Aim of this experiment: find the biaxial strain in the (0001) plane that brings the volume per atom of PtMo (WC type) to 14.688 Å³ (tolerance 0.030 Å³). Method: MEAM, as implemented in LAMMPS. In this protocol, the allowed settings are fixed to -3, -2, -1 and 0 %. Intermediate settings cannot be run.

We begin with −1 %, which yields 14.839 Å³. Known from physics: stretching a crystal usually gives it more volume. With the current value too high, the search moves to −2 % and obtains 14.667 Å³. This lies within the tolerance around the target of 14.688 Å³, so the search ends after two runs.